**On the pressure required for a given entropy at 298 K of MoSi2 (I4/mmm)**

The task is to find the pressure at which the entropy at 298 K of MoSi2 (I4/mmm) reaches 19.28 J/(K·mol of atoms), within 0.04 J/(K·mol of atoms). This is answered by calculations with PBEsol in VASP. The settings for which runs can be made are limited to 0, 1.5, 3, 4.5 and 6 GPa. Values between or beyond these cannot be calculated.

Starting at 0 GPa, the calculation gives 19.53 J/(K·mol of atoms). The first run, at the extreme setting, gave a value that was too high, which leaves only one direction open. The run at 3 GPa comes next and yields 19.07 J/(K·mol of atoms). A straight line through the last two runs reaches the target at about 1.6 GPa. The nearest available setting is 1.5 GPa, which gives 19.29 J/(K·mol of atoms). The target is thus met within the tolerance, and the search concludes after three runs.

All of the runs discussed above appear in the following table, in chronological order.

\begin{tabular}{lr}
\hline
pressure (GPa) & entropy at 298 K (J/(K·mol of atoms)) \\
\hline
0 & 19.53 \\
3 & 19.07 \\
1.5 & 19.29 \\
\hline
\end{tabular}